## Which of the sulfur-doped crystals meets a set change in volume per atom

Using UPET 0.3.1 with PET-OMat-S, we calculate the change in volume per atom of 11 sulfur-doped crystals one at a time, until one reaches 4.86 % within 0.20 %.

From earlier calculations, the distance to the site's neighbours of every candidate is already known:

```json
[
  {"candidate": "AgSnSe2", "crystal structure": "R-3m", "defect": "S-doped, cell of 28 atoms", "mean distance to neighbours (Å)": 2.798},
  {"candidate": "LaSe", "crystal structure": "rock salt", "defect": "S-doped, cell of 32 atoms", "mean distance to neighbours (Å)": 2.963},
  {"candidate": "TiN", "crystal structure": "rock salt", "defect": "S-doped, cell of 32 atoms", "mean distance to neighbours (Å)": 2.342},
  {"candidate": "IrSb3", "crystal structure": "Im-3", "defect": "S-doped, cell of 32 atoms", "mean distance to neighbours (Å)": 2.739},
  {"candidate": "TaNbP2", "crystal structure": "Imm2", "defect": "S-doped, +0.5% biaxial strain in the (010) plane, cell of 36 atoms", "mean distance to neighbours (Å)": 2.540},
  {"candidate": "Al3CuP2Se2", "crystal structure": "P-4m2", "defect": "S-doped, cell of 32 atoms", "mean distance to neighbours (Å)": 2.452},
  {"candidate": "TaNb3N4", "crystal structure": "P-6m2", "defect": "S-doped, cell of 32 atoms", "mean distance to neighbours (Å)": 2.366},
  {"candidate": "CdHClO", "crystal structure": "P6_3mc", "defect": "S-doped, cell of 32 atoms", "mean distance to neighbours (Å)": 2.669},
  {"candidate": "Si2GeN4", "crystal structure": "spinel", "defect": "S-doped, cell of 28 atoms", "mean distance to neighbours (Å)": 2.181},
  {"candidate": "Al2GaN3", "crystal structure": "P3m1", "defect": "S-doped, cell of 24 atoms", "mean distance to neighbours (Å)": 2.222},
  {"candidate": "Na2Ga2Se3", "crystal structure": "C2/m", "defect": "S-doped, cell of 28 atoms", "mean distance to neighbours (Å)": 2.372}
]
```

Guiding the search is a trend seen earlier in sulfur-doped crystals, whose members with a larger distance to the site's neighbours mostly show a smaller change in volume per atom.

For S-doped IrSb3, the first candidate, the result is -0.99 %. With the result too low, we turn to S-doped Si2GeN4, which has a smaller distance to the site's neighbours (2.181 Å). Result: 4.69 %. The search is therefore over: this crystal meets 4.86 %.